Tuning the minimum optical phonon frequency of Bi2SeO2 (I4/mmm) by strain along [001] under uniaxial stress

At which strain along [001] under uniaxial stress does Bi2SeO2 (I4/mmm) have a minimum optical phonon frequency of 17.3 cm⁻¹, within 2.0 cm⁻¹? To be answered by PBEsol calculations in GPAW 26.7.0. Runs are available only at 0, +1.5, +3 and +4.5 %.

Initial setting 0 %, result 53.3 cm⁻¹.

Result of the first run is above the target. That run already sat at the limit of the range, so the search can only move one way. +3 % gives 37.5 cm⁻¹.

Continue further, to +4.5 %: 18.4 cm⁻¹.

The result is close enough to 17.3 cm⁻¹. Search ends.